### The biaxial strain in the (001) plane at which Sc2GeTe2Se2 (I-4m2) reaches a given band gap

Question: at which biaxial strain in the (001) plane does the band gap of Sc2GeTe2Se2 (I-4m2) reach 0.54 eV, within 0.02 eV? Calculations with TASK in GPAW 26.7.0 answer it. The geometries come from an earlier relaxation with r2SCAN. The calculations can be done at -3.6, -2.4, -1.2 and 0 % and at no other setting.

Start at 0 %. Result: 0.93 eV.
A value that is too high at an end setting leaves one direction open. The search takes that direction. -2.4 % gives 0.68 eV.
From the last two runs, a straight line puts the target at about -3.7 %. At -3.6 % the value is 0.54 eV.
This lies within the tolerance. The search ends.